To find the biaxial strain in the (001) plane at which Si3GeO8 (Cmmm) has an effective hole mass of 1.371 mₑ (within 0.007 mₑ), I ran a series of rev-vdW-DF2 calculations with CP2K. The geometries used here come from an earlier relaxation with PBEsol. We can run the calculation at -0.8, 0, +0.8 and +1.6 % and at no other setting.

The search begins at 0 %, which gives 1.320 mₑ. This falls short of the target, but one point alone does not tell the direction, so the next run is at +0.8 %. It gives 1.354 mₑ. The direction was right, but the step was too small. Going further, to +1.6 %, yields 1.391 mₑ. The search ends without a match. Between +0.8 % and +1.6 %, two adjacent settings, the result passes through 1.371 mₑ, but neither falls within the tolerance. The nearer of the two is +0.8 %, giving 1.354 mₑ, and a linear estimate places the target near +1.17 %.